I searched 9 crystals of three elements for one with a band gap of 4.444 eV, allowing 0.200 eV either way. The band gap of each candidate came from a separate GLLB-SC calculation in GPAW. For the crystal structures, a relaxation with another method, r2SCAN, was done first.

For each candidate, the mean atomic mass is already known, as listed below.

```
candidate  structure  mean atomic mass (u)
CdHg5Te6          P1                 156.7
SiSnSe4          I-4                  77.1
Si3Ge3N8        Imm2                  29.6
KNaTe           Pnma                  63.2
Si2GeN4       P2_1/m                  26.4
CdSnO3          Pnma                  55.8
GaAlN2        Pmn2_1                  31.2
Ca2OF2          Cmmm                  26.8
SiGeO4            C2                  27.5
```

Earlier results for crystals of three elements show that those with a higher mean atomic mass mostly have a smaller band gap. That gives a sensible way to choose which candidate to try. The search begins with SiGeO4. Its band gap is 7.673 eV. This is more than the target, which points toward a higher mean atomic mass. SiSnSe4, with 77.1 u, gives 2.938 eV. Drawing a straight line through the last two points, the target should lie near a mean atomic mass of 61.3 u. The closest remaining candidate is KNaTe at 63.2 u, which gives 4.503 eV. This crystal is the answer, since its result is within the tolerance of the target.